For YSc4N5 (C2/m), we search for the biaxial strain in the (010) plane that yields a density of 4.718 g/cm³, allowing a deviation of 0.020 g/cm³. Each trial is a calculation with PBE in VASP 6.6.1. For this question we are restricted to runs at -4.5, -3, -1.5 and 0 %.

A first calculation at -3 % returns 4.828 g/cm³. The result up to this point is too high. It is known that stretching a crystal usually lowers its density, so the setting has to be shifted accordingly, and with 0 % the calculation gives 4.613 g/cm³. The linear estimate based on the two most recent runs is about -1.5 %. Since -1.5 % is the nearest setting available, we calculate there and find 4.720 g/cm³. Since this is within the tolerance, no further runs are needed, and the search ends after three runs.

The table below lists all of the runs described above, in the order in which they were made.

<table>
<tr><th>strain (%)</th><th>density (g/cm³)</th></tr>
<tr><td>-3</td><td>4.828</td></tr>
<tr><td>0</td><td>4.613</td></tr>
<tr><td>-1.5</td><td>4.720</td></tr>
</table>